The search concerns MnNiP (P-62m): which biaxial strain in the (11-20) plane gives an in-plane stress of 3.5 GPa, within 0.5 GPa? It is carried out with PBEsol in VASP. Calculations are possible at -1.6, -0.8, +0.8 and +1.6 % and at no other setting.

A first run at +1.6 % gives 5.0 GPa. The value so far is too high. Since more stretching needs more tensile stress, -0.8 % was run next. It gave -2.6 GPa.

A straight line through the last two runs reaches the target at about +1.13 %. The nearest available setting, +0.8 %, gives 2.5 GPa. +0.8 % and +1.6 % are neighbouring settings. The target of 3.5 GPa lies between their results, but neither is within the tolerance. The closest is +0.8 %, with 2.5 GPa. Linear interpolation between the two results puts the target at about +1.12 %.

All runs described above are listed below in the order in which they were made.

```
strain (%)	in-plane stress (GPa)
1.6	5.0
-0.8	-2.6
0.8	2.5
```